**Setting the volume per atom of ScIn3N4 (Cm) by varying the biaxial strain in the (001) plane**

Which biaxial strain in the (001) plane gives ScIn3N4 (Cm) a volume per atom of 15.38 Å³, within 0.02 Å³? We address this with PBEsol calculations in VASP. Calculations are available only at 0, +0.8, +1.6 and +2.4 %.

We begin with 0 %, which gives 15.16 Å³. The result to date is too low. The next step follows from the fact that stretching a crystal usually gives it more volume. Setting +1.6 % gives 15.39 Å³. With this result inside the tolerance, the search stops. Interpolating the runs, we estimate that +1.530 % would give exactly 15.38 Å³.